We want to find the biaxial strain in the (0001) plane at which LiFePO4 (R-3) has a mean nearest-neighbour distance of 1.678 Å, give or take 0.001 Å. The runs use PET-OMat-S in UPET. The choice is limited to 0, +1.5, +3 and +4.5 %. Runs at other settings are not possible.

A first run at 0 % yields 1.671 Å.

The result so far is too low, and stretching a crystal usually moves its atoms apart. On that basis the search continues with +3 %, which returns 1.677 Å.

The result lies within the tolerance, which completes the search after two runs.